I wanted the thickness of a film with (10-10) faces at which Ti2O (CdI2 type) has a density of states near the Fermi level of 0.91 states/eV per atom, to within 0.02 states/eV per atom. To find it, I ran PBEsol in VASP. The only settings available for runs are 7.7, 10.2, 12.8 and 15.3 Å.

I started at 7.7 Å, which gives 1.41 states/eV per atom. Since the starting setting was already an extreme one and the result was too high, I could only move in one direction. The next run, with 12.8 Å, gives 1.03 states/eV per atom. That step went the right way but not far enough, so I went further, to 15.3 Å. It gives 0.92 states/eV per atom. This lies within the tolerance, which ends the search after three runs.